This search concerns Ge3Se4O2 (P1). We want the biaxial strain in the (010) plane at which its minimum direct gap is 2.206 eV, within 0.009 eV. All runs use mBJ in VASP. The crystal structures were relaxed beforehand with another method, r2SCAN. You can run the calculation at -2.4, -1.2, 0, +1.2 and +2.4 %, but at no other setting.

We start at 0 %. The result is 2.286 eV.
This is too high. One run does not show which way to go. So we make a second run at +1.2 %. It gives 2.204 eV.
This is within the tolerance, so the search ends.
Between the runs, interpolation gives exactly 2.206 eV at about +1.17 %.